For HfTiV2N4 (Pmm2), we look for the strain along [001] under uniaxial stress that gives a density of 8.44 g/cm³, to within 0.01 g/cm³. Each run is a PBEsol calculation in VASP. The choice is restricted to -1.6, -0.8, 0, +0.8 and +1.6 %, since these are the only settings at which a run can be made.

Starting at +0.8 %, we find 8.37 g/cm³. So far the value is too low. Physics gives a clear hint here: stretching a crystal usually lowers its density. Following that hint, we move to 0 % and obtain 8.40 g/cm³. By a straight-line estimate from the two latest runs, we need about -1.07 %. The closest setting is -0.8 %, which gives 8.43 g/cm³. We have our answer: -0.8 %, giving 8.43 g/cm³. It took three runs to get there.